# Matching a wanted bulk modulus within a set of crystals of space group Pmm2 that contain nitrogen

Using PBE in VASP 6.6.1, we calculate the bulk modulus of 11 crystals of space group Pmm2 that contain nitrogen one by one until a value of 322.9 GPa, within 10.0 GPa, turns up.

From earlier calculations, the formation energy of each candidate is already known:

| candidate | formation energy (eV/atom) |
|---|---|
| GaInAsN | 0.03 |
| TaMoN2 | −0.75 |
| WMoSiN | −0.11 |
| AlGaBiN | −0.07 |
| TaVN2 | −1.12 |
| WMoN2 | −0.22 |
| AlGaInN3 | −0.55 |
| AlGaSbN | −0.13 |
| AlGaPN | −0.48 |
| YScIn2N4 | −0.73 |
| TaNb3N4 | −1.13 |

We choose candidates with one rule in mind: in earlier results for crystals of space group Pmm2 that contain nitrogen, those with a higher formation energy mostly had a lower bulk modulus.

For AlGaInN3, the first crystal calculated, the bulk modulus is 159.1 GPa. That's too low, so next is a crystal with a lower formation energy: TaNb3N4, at −1.13 eV/atom. It gives 319.1 GPa. After two runs, TaNb3N4 turns out to meet the target, with a value of 319.1 GPa.